We look for the strain along [001] under uniaxial stress that brings the Fermi velocity of VNiCu (Imm2) to 3.49 ×10⁵ m/s, with a tolerance of 0.02 ×10⁵ m/s. The calculations use vdW-DF-cx as implemented in SIESTA. The crystal structures had been relaxed beforehand with PBEsol. Runs are only possible at the following settings: -3, -1.5, 0, +1.5 and +3 %.

The first run, at 0 %, gives 3.61 ×10⁵ m/s. This is too high, and a single run does not show which way to go, so a second run follows at -1.5 %. It gives 3.71 ×10⁵ m/s. A linear estimate from the last two results puts the target near +1.8 %. We therefore run at +1.5 %, the closest available setting, and obtain 3.50 ×10⁵ m/s. This is close enough to the target of 3.49 ×10⁵ m/s, within the tolerance, and the search ends after three runs.